The biaxial strain in the (001) plane is sought at which the volume per atom of In4SbAs2P (Pmm2) comes to 29.051 Å³ (tolerance 0.040 Å³). Method: GFN1-xTB in tblite. The search is restricted to the settings -2.4, -1.2, 0, +1.2 and +2.4 %.

The run at +2.4 % comes out at 29.357 Å³. Because stretching a crystal usually gives it more volume, a value that is too high calls for +1.2 %. Result: 29.217 Å³.

A linear estimate puts the target at about −0.2 %, so 0 % is next and gives 29.033 Å³. The target of 29.051 Å³ is met within the tolerance, and the search stops here.